Matching a desired formation energy within a set of crystals that contain lanthanum

We want to find, among 13 crystals that contain lanthanum, one whose formation energy is -1.88 eV/atom to within 0.10 eV/atom. Each candidate is calculated in turn with r2SCAN in the unnamed plane-wave code. We begin from the mean nearest-neighbour distance of each candidate, known from earlier calculations and shown in the table below.

| candidate | structure | mean nearest-neighbour distance (Å) |
|---|---|---|
| La2ZnAg2Sn | Pc | 2.8336 |
| La2MgCdAg4 | P4/mmm | 3.1190 |
| La2YH6F3 | R-3m | 2.2607 |
| LaIr3B2 | P6/mmm | 2.3765 |
| La2HSeSF | P3m1 | 2.6287 |
| La2ScInO6 | R-3 | 2.1481 |
| Ba2LaTaO6 | C2/m | 2.1798 |
| La4InGe4Sn | P4/m | 2.8875 |
| LaCuAuGe2 | I-4m2 | 2.6810 |
| NaLaHf2O6 | P4/mmm | 2.2003 |
| LaAu | Cmcm | 3.1563 |
| LaAlSi | P-6m2 | 2.7352 |
| La2YScO6 | P2_1/c | 2.1831 |

The choice is guided by a trend seen in earlier results for crystals that contain lanthanum: a larger mean nearest-neighbour distance mostly comes with a higher formation energy.

Starting with LaCuAuGe2, we obtain -0.62 eV/atom. The value lies above the target, so the next candidate should have a smaller mean nearest-neighbour distance. We choose La2YH6F3 (2.2607 Å) and obtain -1.82 eV/atom. The result agrees with -1.88 eV/atom within the tolerance, so this is the crystal that was sought.